Here the goal is a volume per atom of 26.22 Å³ for Ga2InSbAs2 (P3m1), to within 0.03 Å³, by adjusting the strain along [1-100] under uniaxial stress. I did the calculations with PBEsol in Quantum ESPRESSO 7.5. For this I'm restricted to runs at -2.4, -1.2, 0, +1.2 and +2.4 %.

At 0 % the first calculation gives 26.49 Å³.

So far the value is too high. We know that stretching a crystal usually gives it more volume, so the next setting I tried was -2.4 %. It gave 26.22 Å³.

This is close enough to 26.22 Å³, so no further runs were needed.